We now ask at which biaxial strain in the (100) plane the minimum direct gap of V2O5 (Pmmn) reaches 2.002 eV, to within 0.005 eV, and we answer this with calculations using PBEsol in Quantum ESPRESSO 7.5. In answering this, we are restricted to the settings at which a run can be made, namely -0.5, 0, +0.5 and +1 %.

We begin at 0 %, where the calculation yields 2.036 eV. We are above the target and need a second point to see which way to go. At +0.5 % the calculation gives 2.066 eV. A linear estimate from the last two runs places the target near -0.57 %. The nearest setting we can use is -0.5 %, and there the calculation gives 2.002 eV. Since this is within the tolerance of the target, the search ends at this point.

All of the runs described above appear in the table below, which keeps them in the order in which they were made.

| strain (%) | minimum direct gap (eV) |
|---|---|
| 0 | 2.036 |
| 0.5 | 2.066 |
| -0.5 | 2.002 |